Problem: which of 11 crystals of space group Im-3m has a density of 4.7 g/cm³, within 0.3 g/cm³? The density is calculated with PBE in VASP 6.6.1, one candidate at a time. The mean atomic mass is already known for each candidate and is listed below.

```
candidate  mean atomic mass (u)
GeP4                       39.3
Li7B                        7.4
OsO3                       59.6
Pb4H                      166.0
Sn3H                       89.3
Si3C4                      18.9
Ti4Ru                      58.5
SnO3                       41.7
CdS4                       48.1
Si6As                      34.8
SiC4                       15.2
```

For crystals of space group Im-3m, earlier results indicate that the density is mostly higher where the mean atomic mass is higher. The choice of candidates follows this trend.

First candidate: CdS4, with 3.6 g/cm³. Too low, so a higher mean atomic mass is chosen: Ti4Ru, at 58.5 u. Result: 4.9 g/cm³. Ti4Ru meets the target with 4.9 g/cm³, after two runs.